# Finding the strain along a shortest lattice vector under uniaxial stress at which SnPbCl4 (single layer) has the wanted band gap

We want to find the strain along a shortest lattice vector under uniaxial stress at which the band gap of SnPbCl4 (single layer) comes to 2.39 eV, to within 0.01 eV, using PBEsol calculations in GPAW with local orbitals. The crystal structures were relaxed beforehand with PBE, a different method from the one used for these values. The calculations can be done at 0, +1, +2 and +4 % and at no other settings.

The first run, at +4 %, gives 2.27 eV. The first run already used the setting at the end of the range, and its value came out too low. Only settings on one side remain, so the next run used +2 %, which gave 2.33 eV. Taking a straight line through the last two runs, we expect the target near 0.0 %. The run at 0 %, the nearest setting available, gives 2.39 eV. This result is inside the tolerance, so the search is complete.

All runs mentioned above appear in the table below, in the same order in which they were made.

| strain (%) | band gap (eV) |
|---|---|
| 4 | 2.27 |
| 2 | 2.33 |
| 0 | 2.39 |